The task is to identify which of 12 crystals of space group P4/mbm reaches a volume per atom of 15.315 Å³ within 0.300 Å³. Calculations with SevenNet-0 in SevenNet treat one candidate at a time.

The mean atomic mass of each candidate is already known and is listed below.

| candidate | mean atomic mass (u) |
|---|---|
| Ti2MoGe2 | 67.39 |
| MoTeO6 | 39.94 |
| Ti2VSi2 | 40.57 |
| SrHfO3 | 62.82 |
| CeB2C2 | 37.15 |
| Nb3B2 | 60.07 |
| V3B2 | 34.89 |
| Ta3B2 | 112.89 |
| Ti2TaSi2 | 66.57 |
| Lu2InNi2 | 116.43 |
| SrRuO3 | 47.34 |
| Ce2InNi2 | 102.49 |

Earlier results for crystals of space group P4/mbm show that those with a higher mean atomic mass mostly have a larger volume per atom. This guides the choice of candidates. Starting with MoTeO6, the volume per atom is found to be 13.453 Å³. This result is too low, so the next candidate has a higher mean atomic mass: Nb3B2, with 60.07 u. It gives 12.876 Å³. The value for Nb3B2 departs from the expected trend and moves away from the target. This shows that the mean atomic mass is not the sole influence. The search continues. To raise the value, the next candidate is Ti2MoGe2, with a higher mean atomic mass of 67.39 u. Its result is 15.878 Å³. The last two results, joined by a straight line, point to a mean atomic mass of about 66.02 u. Ti2TaSi2, with 66.57 u, is the closest remaining candidate and gives 15.374 Å³. The crystal therefore meets the requirement, and no further candidate is examined.